Our target is a density of states near the Fermi level of 0.8 states/eV per atom, within 0.1 states/eV per atom, among 9 crystals that contain titanium. Candidates are calculated one at a time with WC in Quantum ESPRESSO 7.5.

The volume per atom of each candidate is known from earlier calculations and is listed below.

```
candidate  structure  volume per atom (Å³)
Y3TiN4          Cmmm                 12.91
Ti3TaC4        Pm-3m                 10.24
TiAs       rock salt                 16.79
ZrTi5          P-6m2                 17.71
TiPt       CsCl type                 15.55
Ti4CN3        P4/mmm                  9.49
TiAlN2         P-4m2                 11.31
ScTiSi        P4/nmm                 17.65
TiWC2          P-6m2                 10.43
```

Among crystals that contain titanium, a larger volume per atom has mostly gone together with a higher density of states near the Fermi level in earlier results. This trend guides which candidate we try next.

For Y3TiN4, the first candidate, we obtain 0.2 states/eV per atom.

This is too low, so we turn to a crystal with a larger volume per atom: ZrTi5, whose volume per atom is 17.71 Å³. It gives 1.0 states/eV per atom.

A linear estimate from the two latest results points to a volume per atom around 16.51 Å³, and TiAs (16.79 Å³) is the nearest candidate still left. It gives 0.7 states/eV per atom.

That result lies within the tolerance, which makes this crystal the one sought. The search took three runs in total.